Calculations with SG4 in VASP, done for one candidate at a time, are used to find which of 12 crystals that contain gallium has a band gap of 1.21 eV, within 0.07 eV. For each candidate, the table gives the known mean atomic mass.

| candidate | structure | mean atomic mass (u) |
|---|---|---|
| Ga3In2As5 | Imm2 | 81 |
| MgGa2SiAs4 | I-42m | 61 |
| Ga2TeSe2 | I4_1md | 85 |
| Zn2GaAgTe4 | I-42m | 102 |
| Ga3InSb4 | P-43m | 101 |
| MgGa2O4 | spinel | 33 |
| Ga2TeSeS | Cc | 76 |
| AlGa3P4 | R3m | 45 |
| MgGa2SiAs4 | I-4 | 61 |
| GaHgSbTe | R3m | 130 |
| Ga3InP4 | P-43m | 56 |
| Ga3InAs4 | P-43m | 78 |

Among crystals that contain gallium, a higher mean atomic mass has mostly gone with a smaller band gap in earlier results, and the search uses this as a guide.

For MgGa2SiAs4 (I-4), the first candidate, the result is 0.50 eV. Too low. Moving to a lower mean atomic mass, the next choice is AlGa3P4 (45 u), which yields 1.39 eV. According to a straight line through the last two results, the target corresponds to a mean atomic mass near 48 u. Ga3InP4, whose mean atomic mass of 56 u is closest among those left, yields 1.22 eV. With this crystal found, the search is complete after three runs.